At which biaxial strain in the (0001) plane does the mean nearest-neighbour distance of BiSb3Te6 (R3m) reach 3.052 Å, within 0.001 Å? SevenNet-0+D3(BJ) calculations in SevenNet are used to find out. Runs are available only at -1, -0.5, 0, +0.5 and +1 %.

A first calculation at 0 % yields 3.047 Å.
The current value is too low, and stretching a crystal usually moves its atoms apart. This points to +1 % as the next setting. It gives 3.052 Å.
This meets the target of 3.052 Å within the allowed deviation. No further runs are needed.